Screening crystals that contain gallium by their Debye temperature

The task is to find, among 12 crystals that contain gallium, a crystal with a Debye temperature of 256.6 K, give or take 7.0 K. Calculations with PET-OMAD-S, carried out in UPET 0.3.1, are made for one candidate after another.

Each candidate's volume per atom is available from earlier calculations, and the table that follows sets these values side by side.

```json
[
  {"candidate": "LiGaTe2 (R-3m)", "volume per atom (Å³)": 23.781},
  {"candidate": "Ga2InP3 (I-4m2)", "volume per atom (Å³)": 21.799},
  {"candidate": "Zn2GaAgS4 (Pmn2_1)", "volume per atom (Å³)": 20.070},
  {"candidate": "Ga4SbAs2P (P-42m)", "volume per atom (Å³)": 23.384},
  {"candidate": "Ga2In2AsN3 (Pm)", "volume per atom (Å³)": 15.864},
  {"candidate": "Al2Ga2InAs5 (Cm)", "volume per atom (Å³)": 23.802},
  {"candidate": "GaAlP2 (R3m)", "volume per atom (Å³)": 20.292},
  {"candidate": "AlGaIn4As6 (P3m1)", "volume per atom (Å³)": 26.428},
  {"candidate": "Ga2RhRu (Heusler)", "volume per atom (Å³)": 13.297},
  {"candidate": "Ga3InP4 (P-43m)", "volume per atom (Å³)": 21.378},
  {"candidate": "AlGaInAs3 (Cm)", "volume per atom (Å³)": 24.494},
  {"candidate": "Ga2CoRu (P4/mmm)", "volume per atom (Å³)": 12.457}
]
```

In earlier results for crystals that contain gallium, a larger volume per atom has mostly been accompanied by a lower Debye temperature. We use this trend to decide which of the candidates to examine.

Our first calculation is for Ga2RhRu, and it returns a Debye temperature of 415.8 K. That result is too high, so a crystal with a larger volume per atom comes next: Al2Ga2InAs5, whose volume per atom is 23.802 Å³. It gives 303.8 K. Since the value lies above the target, we turn to a crystal with a larger volume per atom, namely AlGaIn4As6 with 26.428 Å³, and obtain 254.5 K. This crystal is therefore the one the search was looking for.